NaTaN2 (R-3m): adjusting biaxial strain in the (0001) plane to reach a set density

Runs with r2SCAN in VASP search for the biaxial strain in the (0001) plane that brings the density of NaTaN2 (R-3m) to 7.821 g/cm³, within 0.040 g/cm³. At 0, +1.5, +3 and +4.5 % a run is possible, and at no other setting.

A first calculation at 0 % returns 8.096 g/cm³. The value so far is too high. Since stretching a crystal usually lowers its density, the next setting is +3 %. It gives 7.717 g/cm³. A straight line through the last two runs reaches the target near +2.2 %. The nearest available setting is +1.5 %, which gives 7.903 g/cm³. No setting hits the target. +1.5 % and +3 % are neighbours, and 7.821 g/cm³ lies between their results, but neither result is within the tolerance. Closest is +1.5 %, with 7.903 g/cm³. A straight line between the two reaches 7.821 g/cm³ at about +2.2 %.